## Search for the biaxial strain in the (001) plane that gives HfTi2WO8 (C222) a target density

At which biaxial strain in the (001) plane does HfTi2WO8 (C222) have a density of 6.179 g/cm³? A deviation of up to 0.007 g/cm³ is accepted. The search uses PET-OMat-S calculations run in UPET. Calculations can be performed at 0, +1, +2 and +3 % and at no other setting.

Run 1: 0 %. Result: 6.273 g/cm³. The current value is too high. It is known that stretching a crystal usually lowers its density. The next setting is chosen on that basis. The run uses +2 %. It gives 6.181 g/cm³. The target of 6.179 g/cm³ is met within the tolerance. The search stops here.